### Screening point defects in crystals that contain sulfur by change in volume per atom

The aim is to find, among 12 point defects in crystals that contain sulfur, a crystal whose change in volume per atom is −3.3 % within 0.2 %. We calculate one candidate after another, using PBEsol in VASP 6.6.1. The table below gives the distance to the site's neighbours for each candidate, as obtained in earlier calculations.

```
candidate,crystal structure,defect,mean distance to neighbours (Å)
In2CS,R3m,25% Hg,2.219
K2Hg3Ge2S8,C2,6.25% Cl,2.262
NiSbS,P2_13,"Se-doped, cell of 24 atoms",2.467
MgCd3Se2S2,Cmm2,"In-doped, cell of 32 atoms",2.589
LuVS4,I4_1/amd,"Hf-doped, cell of 36 atoms",2.315
Cd3HgTe3S,Pm,"As-doped, cell of 32 atoms",2.567
La3BePS4,P-43m,"Ag-doped, cell of 36 atoms",2.393
Co9S8,Fm-3m,"O-doped, cell of 34 atoms",2.104
Ti2CS,P6_3/mmc,"Co-doped, cell of 32 atoms",1.979
CuCSN,R3m,25% Co,1.838
GaCuS2,R-3m,"Hg-doped, cell of 28 atoms",2.691
MgCd2S3,Pmn2_1,16.7% Sb,2.792
```

Among point defects in crystals that contain sulfur, a larger distance to the site's neighbours has mostly gone together with a larger change in volume per atom in earlier results. This helps us decide which candidate to try.

For the first candidate, Co-doped Ti2CS, the calculation gives −0.2 %.

The value is too high. CuCSN with 25% Co has a smaller distance to the site's neighbours, namely 1.838 Å, so it comes next, giving −3.2 %.

So this is the crystal in question, and no further candidates need to be checked.